The search is for a crystal among 9 crystals that contain nitrogen whose effective electron mass is 0.135 mₑ within 0.020 mₑ. Calculations with r2SCAN in GPAW are done for one candidate at a time.

The following table lists the previously calculated minimum direct gap of each candidate.

| candidate | structure | minimum direct gap (eV) |
|---|---|---|
| GeSn5N8 | F-43m | 0.8 |
| RbNbN2 | R-3m | 1.6 |
| Si3Ge3N8 | Cc | 4.2 |
| GaN | zinc blende | 2.1 |
| Y3In4N7 | C2/m | 1.7 |
| AlGa2P2N | I-4m2 | 1.1 |
| Ca2AuN | Heusler | 0.8 |
| NaNO2 | Imm2 | 3.0 |
| NaTaN2 | R-3m | 2.2 |

Since earlier results for crystals that contain nitrogen show that a larger effective electron mass is mostly found together with a larger minimum direct gap, the candidates were chosen accordingly.

The first candidate is Y3In4N7, for which an effective electron mass of 0.181 mₑ is obtained.

Too high a value is obtained, so the search moves to a smaller minimum direct gap. AlGa2P2N, at 1.1 eV, gives 0.198 mₑ.

With AlGa2P2N, the value moved away from the target, which the rule of thumb did not predict. Minimum direct gap therefore does not account for everything, and more candidates are tried. As the result is above the target, GeSn5N8 was chosen next for its smaller minimum direct gap (0.8 eV). This gives 0.121 mₑ.

This is therefore the crystal that was being looked for, with the target of 0.135 mₑ met within tolerance.